**Searching among crystals with the rock-salt structure for a target lattice parameter a**

Which of 11 crystals with the rock-salt structure has a lattice parameter a of 5.592 Å, within 0.050 Å? To answer this, candidates are calculated one after another with PBE+D3(BJ) in CP2K.

The candidates and their known mean atomic masses are listed in the table.

\begin{tabular}{lr}
\hline
candidate & mean atomic mass (u) \\
\hline
LuSe & 127 \\
LaP & 85 \\
SrSe & 83 \\
KCl & 37 \\
MgS & 28 \\
NaI & 75 \\
LiCl & 21 \\
NaCl & 29 \\
NaBr & 51 \\
NaF & 21 \\
BaSe & 108 \\
\hline
\end{tabular}

Among crystals with the rock-salt structure, a higher mean atomic mass has mostly come with a larger lattice parameter a in earlier results. The search used this to decide which candidate to try.

For the first candidate, SrSe, the result is 6.228 Å.

The result is above the target, so we choose a crystal with a lower mean atomic mass, namely KCl (37 u). It gives 6.286 Å.

The result for KCl moved away from the target, against the rule of thumb, so the mean atomic mass is not all that counts. The search continues. Since the value is too high, the next candidate is LiCl, with a lower mean atomic mass of 21 u. Its result is 5.031 Å.

A straight line through the last two results puts the target at a mean atomic mass of about 28 u. Of the remaining candidates, MgS comes nearest (28 u), and it gives 5.198 Å.

Because this is too low, we move to a higher mean atomic mass and calculate NaCl, whose mean atomic mass is 29 u. This gives 5.607 Å.

This crystal meets the target within the tolerance, which ended the search after five runs.